Out of 9 chlorine-doped crystals, we want the one with a change in volume per atom of 2.8 %, within 0.3 %. Calculations use PET-MAD-S 1.6 in UPET and treat one candidate at a time. Earlier calculations give the distance to the site's neighbours of each candidate, as listed in the table below.

```
candidate    crystal structure                                                             defect  mean distance to neighbours (Å)
NbMoB4                    Pmmm                                         Cl-doped, cell of 24 atoms                             2.25
Zn3CdTe2SeS                 Cm                                         Cl-doped, cell of 32 atoms                             2.76
NiSbS                    P2_13                                         Cl-doped, cell of 24 atoms                             2.56
Cu3Se2S                   Cmcm                                         Cl-doped, cell of 36 atoms                             2.50
MoN                     P6_3mc                                         Cl-doped, cell of 32 atoms                             2.40
MoB2                    P6/mmm                                         Cl-doped, cell of 24 atoms                             2.40
ZrSiS                   P4/nmm                                         Cl-doped, cell of 24 atoms                             2.78
Ta3S5                       P1                                         Cl-doped, cell of 32 atoms                             2.53
ScS                       R-3m  Cl-doped, +3% biaxial strain in the (111) plane, cell of 32 atoms                             2.80
```

In earlier work on chlorine-doped crystals, crystals with a larger distance to the site's neighbours mostly had a smaller change in volume per atom. We rely on this trend, within chlorine-doped crystals, to pick the next candidate. We start with Cl-doped NbMoB4 and obtain 7.2 %. The value exceeds the target, so Cl-doped Ta3S5, with a larger distance to the site's neighbours of 2.53 Å, comes next and gives −0.2 %. The result is below target, so Cl-doped MoN, with a smaller distance to the site's neighbours of 2.40 Å, is next. It gives 2.9 %. We have found the crystal we were looking for, after three runs.